A volume per atom of 14.67 Å³, within 0.20 Å³, is the target of this search among 8 crystals of space group R-3 that contain oxygen. For each candidate, the volume per atom is obtained from a separate SevenNet-0 calculation in SevenNet.

The following table gives the known mean atomic mass of every candidate.

```
candidate  mean atomic mass (u)
VInB2O6                    28.3
CaMgC2O6                   18.4
ScAl3O6                    22.2
TiCoO3                     31.0
VAlO3                      25.2
ScFeO3                     29.8
CdPbO3                     73.5
HfCdO3                     67.8
```

For crystals of space group R-3 that contain oxygen, it is known from earlier results that a higher mean atomic mass is mostly accompanied by a larger volume per atom. This trend is used to select the next candidate. A first calculation is made for VAlO3, yielding 9.71 Å³. A higher mean atomic mass is sought in the next candidate because the last result lies below the target. This leads to CdPbO3, with 73.5 u, which gives 14.73 Å³. This is within the tolerance around the target of 14.67 Å³, so this crystal is the one sought. The search is ended after two runs.